Which of the 14 crystals that contain scandium reaches a maximum zone-centre phonon frequency without LO shift of 599.64 cm⁻¹, within 20.00 cm⁻¹, follows from calculations with PET-OMat-S in UPET, run for one candidate at a time. Each candidate already has a calculated volume per atom from earlier work, listed here:

```
candidate	structure	volume per atom (Å³)
Sc4AlN5	R-3m	10.92
Ca2ScVO6	P4/mmm	12.30
Y4Sc2GaInN8	Pm	13.09
Sc4CN3	Pm-3m	11.84
Sc2MnFeO6	R3	11.25
Sc2AlFeO6	R3	10.65
Sc3GeSn	Pm-3m	25.35
ScVH2	Pmmm	10.37
LuScAl4O8	C2/m	11.24
ScCuTeS	Pmm2	22.18
Li2Sc	I4/mmm	20.30
ScRu3C	Pm-3m	13.56
Y3Sc4GaN8	Pm	12.65
CaSc2GeO6	Fm-3m	13.64
```

Earlier results for crystals that contain scandium show that those with a larger volume per atom mostly have a lower maximum zone-centre phonon frequency without LO shift. This guides the choice of candidates.

Starting with LuScAl4O8, the search obtains 638.90 cm⁻¹. The result exceeds the target. The search moves to a larger volume per atom and takes Sc4CN3 (11.84 Å³), which gives 510.97 cm⁻¹. That is too low, so the next candidate has a smaller volume per atom: Sc2MnFeO6, with a volume per atom of 11.25 Å³. It gives 603.74 cm⁻¹. The search ends with Sc2MnFeO6, which gives 603.74 cm⁻¹ and so meets the target of 599.64 cm⁻¹. It took three runs.